Solution: choosing the share of As replaced by P that gives NbAs2 (C2/m) its wanted lattice parameter c

The task is to find the share of As replaced by P at which NbAs2 (C2/m) has a lattice parameter c of 7.585 Å, within 0.010 Å. The runs use PBEsol in VASP. At settings other than 0, 25, 50, 75 and 100 %, no runs are possible.

A first calculation at 25 % yields 7.682 Å. The result lies above the target. To find the direction, a second run is made at 50 %: 7.639 Å. Drawing a straight line through the last two results puts the target at about 81 %, so 75 % is run next and gives 7.584 Å. This is within the tolerance, so the search ends here.

All runs described above are listed below in the order in which they were made.

| share replaced (%) | c (Å) |
|---|---|
| 25 | 7.682 |
| 50 | 7.639 |
| 75 | 7.584 |